## Setting pressure to obtain a target mean nearest-neighbour distance for SrTe (rock salt)

The aim was to find the pressure at which the mean nearest-neighbour distance of SrTe (rock salt) reached 3.2204 Å, within 0.0040 Å. Calculations with LDA in SIESTA 5.4.2 were used to answer this. Only the settings 0, 1, 2 and 4 GPa were available for the runs.

At 0 GPa, the first run gave 3.2684 Å.

The run left the value too high. As pressure usually brings the atoms closer together, the setting was moved to 1 GPa, and the result was 3.2434 Å.

From the last two runs, a linear estimate placed the target near 1.9 GPa. The nearest available setting, 2 GPa, gave 3.2210 Å.

This value was accepted as within the tolerance, which ended the search.